At which shear strain between [11-20] and [1-100] does the mean nearest-neighbour distance of CdPb3Te2Se2 (R3m) reach 3.087 Å, within 0.003 Å? Calculations with PBE in CP2K are used to find out. Runs can be done only at 0, +0.75, +1.5 and +2.25 %, and at no other settings.

First up is +2.25 %, giving 3.036 Å.

Run one used an extreme setting, and its value was too low. That leaves settings on one side only, and +1.5 % comes next, giving 3.063 Å.

The last two runs, joined by a straight line, suggest about +0.83 %. At +0.75 %, the nearest setting on offer, the result is 3.076 Å.

Using a straight line through the two latest runs, the estimate is about +0.12 %. The nearest setting available is 0 %. Result: 3.089 Å.

Close enough to 3.087 Å, so no further runs are needed.

The table that follows gathers the runs described above, listed in the order they were made.

```
strain (%)  mean nearest-neighbour distance (Å)
2.25                                      3.036
1.5                                       3.063
0.75                                      3.076
0                                         3.089
```